Picking out one of the crystals that contain indium with a given estimated Vickers hardness

We have 9 crystals that contain indium and want the one whose estimated Vickers hardness is 5.2 GPa, within 0.4 GPa. Each candidate gets its own PET-OMAD-S calculation in UPET 0.3.1, one after another.

Here is the bulk modulus for each candidate, taken from earlier calculations:

| candidate | structure | bulk modulus (GPa) |
|---|---|---|
| In5Sb2P3 | Imm2 | 52.72 |
| Ga3InAs4 | P-43m | 59.29 |
| In8As4P3N | R3m | 60.80 |
| Al2InAsP2 | Cm | 71.67 |
| InB7As3P5 | Cm | 128.91 |
| GaIn2As3 | P3m1 | 55.38 |
| AlGa3InSb5 | R3m | 46.68 |
| GaIn5Sb6 | P3m1 | 41.87 |
| AlGa4InN6 | P3 | 172.61 |

For crystals that contain indium, earlier results show that the bulk modulus and the estimated Vickers hardness mostly rise together, with a higher bulk modulus going along with a higher estimated Vickers hardness, and that guides the search. Our first pick is AlGa3InSb5. It comes out at 3.7 GPa. Since that is too low, In8As4P3N, with a higher bulk modulus of 60.80 GPa, is next. Result: 4.1 GPa. The value is too low. The next choice is therefore Al2InAsP2, which has a higher bulk modulus of 71.67 GPa, and its result is 5.3 GPa. So the search stops here, since this crystal is the one we were after, found after three runs.